### Setting biaxial strain in its plane to obtain a target band gap for CaPb3I8 (single layer)

This search looked for the biaxial strain in its plane that brought the band gap of CaPb3I8 (single layer) to 2.72 eV, with a tolerance of 0.01 eV, using PBE in the unnamed code. The workflow allowed runs at 0, +0.75, +1.5 and +3 % and at no other settings.

Starting at 0 %, the calculated value was 2.74 eV. A value that was too high came from the first run, which had used the setting at the end of the range. The search therefore continued with +1.5 % on the only side left, and this run gave 2.70 eV. The last two runs, joined by a straight line, pointed to about +0.75 %. At +0.75 %, the closest available setting, the result was 2.72 eV. This value was accepted as within the tolerance, which ended the search.